## Which crystal fits? A target net spin moment per atom among crystals that contain iron

This search covers 9 crystals that contain iron. The goal is a net spin moment per atom of 1.3 μB, within 0.1 μB. Candidates are calculated one at a time with LDA in FLEUR. The structures used here come from an earlier relaxation with rev-vdW-DF2. For each candidate, the density of states near the Fermi level is already known from previous calculations. The table collects them.

```
candidate    structure  DOS within 0.2 eV of the Fermi level (states/eV per atom)
TaFeTe4           P2/m                                                        0.6
FeI2         CdI2 type                                                        1.3
FeSe         rock salt                                                        1.9
FeAgH4            Cmmm                                                        0.5
FeNiSe2          P-4m2                                                        1.0
Fe2TeSe           P4mm                                                        0.9
FeBi2Se4          R-3m                                                        0.7
FeSe       zinc blende                                                        1.2
FeSe         NiAs type                                                        1.2
```

Earlier data on crystals that contain iron help here. In these, the net spin moment per atom is mostly larger where the density of states near the Fermi level is higher. This tells us which candidate to try.

The first calculation is for FeSe (zinc blende). It gives 0.0 μB.

Too low. We move to a higher density of states near the Fermi level and choose FeSe (rock salt) (1.9 states/eV per atom). The result is 1.4 μB.

The result is close enough to the target. This crystal is the answer.